Dependence of the volume per atom of BeBrCl (Pbam) on strain along [001] under uniaxial stress

Target: a volume per atom of 23.75 Å³ ± 0.02 Å³ for BeBrCl (Pbam). Setting varied: strain along [001] under uniaxial stress. Method: r2SCAN+rVV10 in VASP. Runs are available only at -3, -2, -1 and 0 %.

A first calculation at -2 % yields 23.87 Å³. Because stretching a crystal usually gives it more volume, a value that is too high calls for a move toward -3 %. That run gives 23.74 Å³. This meets the target of 23.75 Å³ within the allowed deviation. No further runs are needed. Interpolation gives about -2.92 % as the setting for exactly 23.75 Å³.